We want the biaxial strain in the (0001) plane at which CoAgO2 (P6_3/mmc) has a volume per atom of 11.13 Å³, give or take 0.02 Å³. The runs below use r2SCAN in the unnamed code. Only the following settings are available for the runs: 0, +0.75, +1.5 and +2.25 %.

A first calculation at 0 % comes out at 10.87 Å³. At this point the result is too low. The physics helps here: stretching a crystal usually gives it more volume. So +1.5 % is the sensible next step, and it returns 11.12 Å³. The result is within the tolerance around the target, which ends the search after two runs.